The pressure is sought at which Ti3Nb2V2N7 (R3m) has a lattice parameter a of 2.983 Å, to within 0.003 Å. The lattice parameter a is calculated with r2SCAN using VASP 6.6.1. Runs can be performed at 0, 5, 10 and 20 GPa, and at no other setting.

A first calculation at 0 GPa gives 2.998 Å. It is known that pressure usually shortens the lattice parameters. As the value was too high, the search moved to 5 GPa, and the result was 2.982 Å.

This is within the tolerance, and the search was stopped after two runs. An interpolation between runs places exactly 2.983 Å at about 4.69 GPa.